Which of the crystals that contain calcium has the wanted formation energy?

Here the question is which of 12 crystals that contain calcium reaches a formation energy of -0.4304 eV/atom, give or take 0.1000 eV/atom. The formation energy is computed for one candidate at a time, with PBEsol in SIESTA 5.4.2.

The following table collects the volume per atom of the candidates, as obtained in earlier calculations.

```
candidate,volume per atom (Å³)
CaO (rock salt),13.613
CaCu2GeTe4 (I-42m),30.268
Ca3MgO4 (Cmmm),12.631
Ca2TaBiO6 (I4/m),14.044
CaZn3O4 (R-3m),10.456
CaWO4 (I4_1/a),12.884
CaLi4CdGe2 (R-3m),17.166
K2CaSiO4 (I-42m),15.949
SrCa (CsCl type),44.169
KCaHfNbO6 (F-43m),13.080
Ca2ClF3 (R3m),16.637
Ca2Cu (Pnma),28.910
```

Earlier results for crystals that contain calcium show that those with a larger volume per atom mostly have a higher formation energy, and we use this to guide the choice.

1. We start with K2CaSiO4, which gives -2.4480 eV/atom.
2. The result lies below the target, so we pick CaCu2GeTe4, whose volume per atom of 30.268 Å³ is larger. Its result is -0.2735 eV/atom.
3. From a straight line through the two most recent results, the target corresponds to a volume per atom of about 29.235 Å³. The closest remaining crystal is Ca2Cu (28.910 Å³), with a result of -0.0441 eV/atom.
4. With Ca2Cu, the result moved the wrong way. The rule of thumb is only a rough guide, and the volume per atom is not all that matters. We carry on. Because the last result is too high, the next choice is CaLi4CdGe2, a crystal with a smaller volume per atom (17.166 Å³). It gives -0.3679 eV/atom.

With this result inside the tolerance, the search stops here, after four runs.